Which of 10 crystals that contain copper attains a density of 12.4 g/cm³, within a tolerance of 0.2 g/cm³? Candidates are calculated in turn, at the vdW-DF-cx level in SIESTA 5.4.2.

The following table lists the known mean atomic mass of all candidates.

| candidate | mean atomic mass (u) |
|---|---|
| Cu2SnSb (P-6m2) | 91.9 |
| AlCuBrN (R3m) | 46.1 |
| Cu2CN2 (I4/mmm) | 33.4 |
| ScCuSe2 (R-3m) | 66.6 |
| InCuAgPt (Pmmm) | 120.3 |
| LiLuCu2 (Heusler) | 77.3 |
| Cu4BN2Cl (P4/mmm) | 41.1 |
| GaCuI4 (C2/m) | 106.8 |
| Cu5Au3Sb8 (P-3m1) | 117.7 |
| Cu2AgSb (P-6m2) | 89.2 |

The choice is guided by earlier results for crystals that contain copper, in which the density is mostly higher where the mean atomic mass is higher.

The first candidate is Cu2SnSb, whose density comes out at 7.9 g/cm³. The value lies below the target, and InCuAgPt, whose mean atomic mass of 120.3 u is higher, is tried next. The result is 12.5 g/cm³. The result agrees with the target of 12.4 g/cm³ to within the tolerance, so this crystal is the one required.